Among 11 crystals of four elements, one with a maximum zone-centre phonon frequency without LO shift of 683.99 cm⁻¹ within 20.00 cm⁻¹ is searched for. Each candidate is calculated in turn with PET-MAD-S 1.6 using UPET 0.3.1.

The table below lists the bulk modulus of every candidate, as obtained in earlier calculations.

| candidate | structure | bulk modulus (GPa) |
|---|---|---|
| Zr2TaNb2N5 | R3m | 231.8 |
| Cd4TeSe2S | Cm | 47.0 |
| Al4SbAs2P | Pm | 64.7 |
| Si2Ge2PbC | P3m1 | 78.8 |
| ZnHgSeS | P3m1 | 57.1 |
| Cu2AgAu3Sn2 | Pm | 93.3 |
| Cd4Te2SeS | P3m1 | 44.0 |
| PdPtSiGe | P2_1/m | 140.0 |
| HfTaNbN3 | I4mm | 248.6 |
| TaNb2VN4 | P3m1 | 282.4 |
| Y2MgGeS6 | P-6m2 | 62.5 |

The choice is guided by a trend seen in earlier results for crystals of four elements: the bulk modulus and the maximum zone-centre phonon frequency without LO shift mostly rise together.

The search starts with Al4SbAs2P, for which 396.82 cm⁻¹ is obtained.

The result is too low. Zr2TaNb2N5, whose bulk modulus is higher at 231.8 GPa, follows and gives 567.55 cm⁻¹.

Since the value is too low, TaNb2VN4 is calculated next for its higher bulk modulus of 282.4 GPa. The result is 716.26 cm⁻¹.

The linear estimate based on the last two results is a bulk modulus of 271.4 GPa. HfTaNbN3, with 248.6 GPa, is the closest candidate left, and 568.73 cm⁻¹ is obtained.

The search is recorded as unsuccessful after four runs. The bulk modulus of the wanted crystal should lie between 248.6 GPa and 282.4 GPa, as inferred from the results and the rule that guided the search. Among the untried candidates, none has a bulk modulus in that range. Of the computed crystals, TaNb2VN4 came closest, at 716.26 cm⁻¹.